We seek, among 10 crystals that contain aluminium, a crystal whose Debye temperature equals 343.47 K to within 6.00 K, calculating the Debye temperature of each candidate in turn with tblite using GFN1-xTB. For all candidates the mean atomic mass is available in advance, as the following table shows.

<table>
<tr><th>candidate</th><th>mean atomic mass (u)</th></tr>
<tr><td>AlGaIn2P4 (P3m1)</td><td>56.28</td></tr>
<tr><td>AlAs (Pa-3)</td><td>50.95</td></tr>
<tr><td>Al2GaInP4 (Pm)</td><td>45.30</td></tr>
<tr><td>Al5As2P3 (R3m)</td><td>37.77</td></tr>
<tr><td>AlB3PN3 (Cm)</td><td>16.55</td></tr>
<tr><td>Al8AsP7 (Cm)</td><td>31.72</td></tr>
<tr><td>Al2Ga4As3P3 (Cm)</td><td>54.21</td></tr>
<tr><td>Al8AsP7 (P3m1)</td><td>31.72</td></tr>
<tr><td>AlIn3P4 (P-4m2)</td><td>61.92</td></tr>
<tr><td>AlGa2As2P (P3m1)</td><td>57.87</td></tr>
</table>

The choice of candidates was guided by earlier results for crystals that contain aluminium, in which a higher mean atomic mass is mostly accompanied by a lower Debye temperature. AlGa2As2P is taken as the first candidate and yields 319.26 K. Too low a result leads next to AlGaIn2P4, whose mean atomic mass of 56.28 u is lower, and the calculation gives 320.23 K. As the result falls short of the target, the search turns to a crystal with a lower mean atomic mass, namely AlAs (50.95 u), and obtains 352.20 K. On a linear estimate from the two latest results, the target corresponds to a mean atomic mass of roughly 52.41 u, so Al2Ga4As3P3 (54.21 u), the closest of those left, is calculated next and yields 339.82 K. As this result meets the target within the tolerance, this crystal is the one being looked for, and the search was complete after four runs.